# Finding a target entropy at 298 K among crystals that contain titanium

This entry searches 11 crystals that contain titanium for an entropy at 298 K of 21.75 J/(K·mol of atoms), within 0.70 J/(K·mol of atoms). Each candidate is calculated in turn with PBEsol in VASP.

For each candidate, the mean nearest-neighbour distance is known from earlier calculations. The values follow.

\begin{tabular}{lrr}
\hline
candidate & structure & mean nearest-neighbour distance (Å) \\
\hline
TiAlCu & I4mm & 2.588 \\
Mg3TiB8 & P6/mmm & 1.989 \\
TiSO & P2\_13 & 2.110 \\
TiCoSi & Pnma & 2.369 \\
Ti2N & rutile & 2.059 \\
TiTc & CsCl type & 2.656 \\
TiSiN2 & R-3m & 1.975 \\
Ti2NiPtGe2 & P-4m2 & 2.466 \\
TiNiRuSi2 & I-4m2 & 2.398 \\
HfTi3B8 & P6/mmm & 1.955 \\
ZrTi3N4 & Pm-3m & 2.158 \\
\hline
\end{tabular}

Earlier data on crystals that contain titanium link the mean nearest-neighbour distance to the entropy at 298 K. A larger mean nearest-neighbour distance there mostly means a higher entropy at 298 K. This directs the search. Starting with TiNiRuSi2 gives 26.12 J/(K·mol of atoms). The result is above the target. The next candidate should have a smaller mean nearest-neighbour distance. ZrTi3N4, at 2.158 Å, gives 16.61 J/(K·mol of atoms). A linear estimate from the last two results gives a mean nearest-neighbour distance of about 2.288 Å. The closest remaining candidate is TiCoSi, at 2.369 Å. The result is 22.79 J/(K·mol of atoms). This search ends with no crystal found. It used three runs. The wanted mean nearest-neighbour distance is expected between 2.158 Å and 2.369 Å, based on the results and the search rule. The candidates not yet computed all fall outside that range. The best result is 22.79 J/(K·mol of atoms), obtained for TiCoSi.